### Progress on adjusting pressure to bring the density of Al2Au (antifluorite) to a target value

We want to find the pressure at which the density of Al2Au (antifluorite) comes to 8.164 g/cm³, to within 0.100 g/cm³, using PBE calculations in SIESTA 5.4.2. The calculations can be done at 0, 5, 10 and 20 GPa and at no other settings.

A first run at 0 GPa yields 7.367 g/cm³. Our current value was too low. Physics helps here: pressure raises the density. That fixes the side of the next setting, 10 GPa, and the run there gave 7.985 g/cm³. Since the last step did not go far enough, the next setting is 20 GPa, further in the same direction, with a result of 8.484 g/cm³. The search ends without a match. The target, 8.164 g/cm³, falls between the results for the neighbouring settings 10 GPa and 20 GPa, and both lie outside the tolerance. We report 10 GPa, with 7.985 g/cm³, as the closest. A linear interpolation suggests the target would be reached at about 13.6 GPa.